### Li2Se (antifluorite): biaxial strain in the (001) plane required for a target phonon-limited electron mobility at 300 K normal to the strained plane

Calculations with PBEsol in Quantum ESPRESSO determine at which biaxial strain in the (001) plane the phonon-limited electron mobility at 300 K normal to the strained plane of Li2Se (antifluorite) reaches 87 cm²/(V s) within 1 cm²/(V s). The mobility also draws on other calculations: HSE06 bands from VASP, and GGA electron–phonon couplings from Quantum ESPRESSO. The accessible settings are limited to 0, +0.5, +1 and +1.5 %.

At 0 %, the first run yields 119 cm²/(V s). The first run used an extreme setting and gave a value above the target, so only settings on one side remain. The next is +1 %, which gives 87 cm²/(V s). The result matches the target of 87 cm²/(V s) within tolerance, and no further runs are needed.